The band gap of TaSbO5 (Pm) should come to 3.06 eV, within 0.03 eV. The biaxial strain in the (100) plane that achieves this is sought with HSE06@PBE in GPAW 26.7.0. The crystal structures were relaxed beforehand with LDA. At -1.6, -0.8, 0, +0.8 and +1.6 % a run is possible, and at no other setting.

The first run, at +0.8 %, gives 3.15 eV. Too high so far. With a single point the direction is unknown, so +1.6 % is tried next, giving 3.04 eV.

Here the search ends, since the result is within the tolerance. Interpolation between the runs puts exactly 3.06 eV at roughly +1.455 %.